At which biaxial strain in the (001) plane does the density of CdCu2SnSe4 (I-42m) come to 5.50 g/cm³, within 0.01 g/cm³? We determine this with PBE in VASP. Calculations are possible at 0, +1, +2 and +3 % and at no intermediate or further settings.

The first run, at +2 %, gives 5.43 g/cm³. The current result is too low. It is known that stretching a crystal usually lowers its density. The search accordingly steps to 0 %, where the value becomes 5.50 g/cm³. The result meets the target within the tolerance, and the search stops after two runs.